# Co5Pd2 (R-3m): density of states near the Fermi level against share of Pd replaced by Ag

We search for the share of Pd replaced by Ag that brings the density of states near the Fermi level of Co5Pd2 (R-3m) to 1.053 states/eV per atom. The tolerance is 0.006 states/eV per atom. All runs use LDA in SIESTA. The crystal structures were relaxed beforehand with PBE. The runs are limited to 0, 25, 50, 75 and 100 %.

At 0 %, the first run yields 1.149 states/eV per atom. The first run sat at the edge of the available settings. Its value came out too high. All remaining candidates lie on one side, and 25 % is next. It yields 1.112 states/eV per atom. A straight line through the last two runs reaches the target at about 65 %. The nearest available setting is 75 %. It gives 1.051 states/eV per atom. This falls within the tolerance of the target value, 1.053 states/eV per atom. The search ends after three runs.